This section describes a search for the strain along [001] under uniaxial stress that brings the uniaxial stress of TiCo2 (cubic Laves) to 4.99 GPa, with a tolerance of 0.70 GPa. All runs use PBEsol in VASP. The available settings are limited to -3, -1.5, +1.5 and +3 %, and no runs are possible at other values.

The search is started at +3 %, where 7.20 GPa is found. The next setting is +1.5 %, since the value so far is too high and more stretching needs more tensile stress. The run with +1.5 % returns 3.70 GPa. Neither +1.5 % nor +3 % gives a result within the tolerance, although the target of 4.99 GPa lies between their results and no setting exists between them. The nearest result is 3.70 GPa, obtained for +1.5 %. By straight-line interpolation, the target would be reached at about +2.1 %.